## Which thickness of a film with (100) faces brings WO3 (P4/ncc) to the target ionisation energy?

Here we search for the thickness of a film with (100) faces at which the ionisation energy of WO3 (P4/ncc) equals 8.96 eV to within 0.01 eV, using r2SCAN+rVV10 in the unnamed plane-wave code. We can only run the calculation at 5.2, 7.9, 10.5 and 13.1 Å.

To begin with, we calculate at 5.2 Å and get 8.69 eV. A first run at the outermost setting gave a value that was too low. The only way to go from there is toward the other end, so we tried 7.9 Å next and got 8.93 eV. The direction was right, the distance too short. A run further along at 10.5 Å gives 8.96 eV. With that, the result is within the tolerance and the search is done.